We sought the biaxial strain in the (001) plane at which the mean nearest-neighbour distance of Cu (fcc) reached 2.5113 Å to within 0.0030 Å, using PBE calculations in VASP. Only the settings -2.25, -1.5, -0.75 and 0 % were accessible to the calculations.

We started at 0 %, which gave 2.5694 Å.

So far the value had been too high. As stretching a crystal usually moves its atoms apart, the search continued at -0.75 %, where the result was 2.5501 Å.

A linear estimate from the last two runs put the target near -2.26 %, so we ran at -2.25 %, the closest setting available. It gave 2.5116 Å.

The value was within the tolerance, which ended the search.